Using MACE-MPA-0 in MACE 0.3.16, I compute the bulk modulus of one candidate after another among 13 crystals that contain gallium until one is at 113.7 GPa to within 6.0 GPa. Earlier calculations give the following mean nearest-neighbour distances for the candidates:

```
candidate      structure  mean nearest-neighbour distance (Å)
AlGaBAs3          C222_1                                 2.26
Al2Ga2Sb3As        P-4m2                                 2.62
GaInBi2S6          P-6m2                                 2.56
Ga2In3AsN4           R3m                                 2.14
Ga12BiSb4AsP6         Cm                                 2.45
GaIn2BiSb2          Imm2                                 2.80
Nd2AlGaO6            R-3                                 2.02
AlGa2As2P           P3m1                                 2.43
AlGa6Sb7            Imm2                                 2.68
GaAuTe2              R3m                                 2.69
GaIn2AsP2           Imm2                                 2.48
NaEuGa6           P4/mmm                                 3.02
Cr3GaN             Pm-3m                                 2.07
```

Among crystals that contain gallium, a larger mean nearest-neighbour distance has mostly gone with a lower bulk modulus in earlier results, so I let that guide the choice.

1. The first candidate is Ga12BiSb4AsP6, and its bulk modulus comes out as 55.3 GPa.
2. The result is below the target, so I picked Cr3GaN, with a smaller mean nearest-neighbour distance of 2.07 Å. Result: 210.8 GPa.
3. Linear estimate: mean nearest-neighbour distance about 2.31 Å. Nearest remaining: AlGaBAs3, 2.26 Å. Result: 74.7 GPa.
4. The linear estimate from the last two results is a mean nearest-neighbour distance of about 2.21 Å. The closest remaining candidate is Ga2In3AsN4, at 2.14 Å, which gives 96.6 GPa.

The search turns up nothing further. What I have so far, together with the rule behind the search, places the wanted mean nearest-neighbour distance between 2.07 Å and 2.14 Å. I have no untried candidate in that range. My closest result remains 96.6 GPa, for Ga2In3AsN4.